I am searching for the strain along [0001] under uniaxial stress that brings the uniaxial stress of ZnTe (P6_3mc) to -0.41 GPa, within 0.08 GPa. Each run is an LDA calculation in SIESTA 5.4.2. I can only run the calculations at -1, -0.5, +0.5 and +1 %.

First setting tried: +1 %. Result: 0.75 GPa.
The current value is too high, and more stretching needs more tensile stress. That points me to -0.5 %, which came out at -0.38 GPa.
This is within tolerance, so the search ends after two runs.